**Finding the biaxial strain in the (0001) plane that gives NbV2N3 (P-6) a target mean nearest-neighbour distance**

We ask at which biaxial strain in the (0001) plane the mean nearest-neighbour distance of NbV2N3 (P-6) reaches 1.968 Å, within 0.001 Å. We answer this with PET-OMAD-S calculations in UPET. Calculations are available only at 0, +0.75, +1.5 and +2.25 %.

We start at 0 %. This gives 1.950 Å. The result to date is too low. The next step follows from the fact that stretching a crystal usually moves its atoms apart. Setting +1.5 % gives 1.968 Å. The search is complete after two runs, as this result lies within the tolerance.